## Finding the biaxial strain in the (001) plane that gives ZrNbN2 (P4/mmm) a chosen density

Calculations in MACE 0.3.16 with MACE-MPA-0 are used here. They should find the biaxial strain in the (001) plane at which ZrNbN2 (P4/mmm) reaches a density of 7.46 g/cm³, within 0.01 g/cm³. We may pick from -0.5, 0, +0.5 and +1 %. No other setting can be run.

At 0 %, the first run gives 7.57 g/cm³. Our value is too high. Because stretching a crystal usually lowers its density, the search moves toward +0.5 %. That run gives 7.52 g/cm³. A straight line through the last two runs reaches the target near +1.10 %. The closest available setting is +1 %. It gives 7.46 g/cm³. That is close enough to 7.46 g/cm³. The search stops after three runs.

For reference, every run is listed below in sequence.

```
strain (%),density (g/cm³)
0,7.57
0.5,7.52
1,7.46
```